CoIr2 (CdI2 type): setting the density of states near the Fermi level by biaxial strain in the (0001) plane

Sought here is the biaxial strain in the (0001) plane that gives CoIr2 (CdI2 type) a density of states near the Fermi level of 1.108 states/eV per atom within 0.004 states/eV per atom. The values come from PBEsol in Quantum ESPRESSO. Runs are possible only at 0, +1, +2 and +3 %.

With 0 % as the starting point, the value is 1.057 states/eV per atom. Starting from an extreme setting gave a value that was too low. That leaves settings on one side only, and +2 % comes next, with a result of 1.110 states/eV per atom. This falls within the tolerance, so the search for 1.108 states/eV per atom ends with two runs.